At what pressure would the minimum direct gap of TiWO5 (I4mm) reach 0.65 eV, within 0.01 eV? Calculations with LDA in GPAW 26.7.0 were used to find out. Only a fixed set of settings was available for the simulations: 0, 1.5, 3 and 6 GPa.

Starting at 1.5 GPa, the calculation returned 0.67 eV.

Too high, and with only one point the direction was unknown. A second run at 0 GPa gave 0.65 eV. The value was within the tolerance of the target, which ended the search after two runs.